The task is to find which of 9 crystals that contain indium has a density of 5.67 g/cm³, within 0.10 g/cm³. The density is calculated for one candidate at a time with r2SCAN+rVV10+SOC in the unnamed plane-wave code.

The candidates and their known mean atomic mass are listed below.

```
candidate  structure  mean atomic mass (u)
InS         P6_3/mmc                    73
InAs        wurtzite                    95
InBiTe2Se        R3m                   132
ScInS2      P6_3/mmc                    56
LaIn2N3        P-3m1                    68
GaInP2         P-4m2                    62
GaInSb2        P-4m2                   107
GaInAg2       P4/mmm                   100
GaInAs2        P-4m2                    84
```

For crystals that contain indium, earlier results indicate that the density is mostly higher where the mean atomic mass is higher. This trend is used to select the next candidate.

The first candidate is GaInAs2, with a calculated density of 5.51 g/cm³.

With the value too low, the next choice is InAs, whose mean atomic mass of 95 u is higher. The calculation gives 5.61 g/cm³.

With this result the target of 5.67 g/cm³ is met within the tolerance, and the search among the crystals ends here.